Matching a wanted elastic constant C11 within a set of crystals that contain carbon

Which of 13 crystals that contain carbon has an elastic constant C11 of 378.6 GPa, within 10.0 GPa? The elastic constant C11 is calculated for one candidate at a time with PET-OMat-S in UPET. Earlier calculations provide the volume per atom for every candidate, as given in the following table.

| candidate | volume per atom (Å³) |
|---|---|
| Ti4V2CN (P-3m1) | 13.1 |
| HfVWC2 (R3m) | 12.1 |
| Ti2SiCN2 (P3m1) | 9.3 |
| Ta3Nb5C8 (P3m1) | 11.7 |
| ZrWMoC2 (R3m) | 12.9 |
| ZrNb5CN5 (P3m1) | 11.2 |
| Ti4MoAs4C (P3m1) | 15.5 |
| HfVSiC (P4/mmm) | 14.4 |
| Mn3Cd2Ni3C2 (P4mm) | 11.9 |
| Si4GeSn2C5 (P3m1) | 14.0 |
| CrMoCN (R3m) | 9.6 |
| Si3C (P3m1) | 14.8 |
| KIn2AsC (P4mm) | 27.2 |

In earlier results for crystals that contain carbon, the volume per atom and the elastic constant C11 mostly move in opposite directions, so that a larger volume per atom tends to accompany a lower elastic constant C11. This informs the choice of candidate.

For the first candidate, HfVWC2, the elastic constant C11 comes out as 418.5 GPa.

Being too high, the last result points to a larger volume per atom. Ti4V2CN, with 13.1 Å³, is calculated next and gives 254.8 GPa.

Since the value falls short of the target, the next candidate has a smaller volume per atom. This is ZrWMoC2 (12.9 Å³), which yields 384.8 GPa.

This crystal therefore meets the requirement, and the search concludes after three runs.